# The shear strain between [010] and [001] required for a given minimum direct gap of Al3Ga2InAs6 (Pm)

For Al3Ga2InAs6 (Pm), the shear strain between [010] and [001] is sought at which the minimum direct gap equals 0.723 eV, within 0.004 eV. Calculations with PBE, carried out in VASP, provide the answer. Structural relaxation preceded these calculations and was carried out with PBEsol. Calculations can be performed only at the following settings: 0, +1.5, +3 and +4.5 %.

The initial run is made at 0 %. It gives 0.767 eV. A value that is too high at the extreme setting used first confines the search to one side. Accordingly, the next run is made at +3 % and gives 0.723 eV. This result agrees with the target of 0.723 eV within the tolerance, and the search ends after two runs.